The question is at which biaxial strain in the (100) plane the mean nearest-neighbour distance of TiCrCuS4 (Imma) equals 2.297 Å, to within 0.001 Å. It is answered by r2SCAN calculations carried out in VASP. Runs are available only at the following settings: -0.5, 0, +0.5 and +1 %.

The initial calculation at 0 % yields 2.303 Å.

The current result is too high. It is known that stretching a crystal usually moves its atoms apart. Accordingly, −0.5 % is chosen next. Result: 2.297 Å. The search is terminated: the tolerance is satisfied after two runs.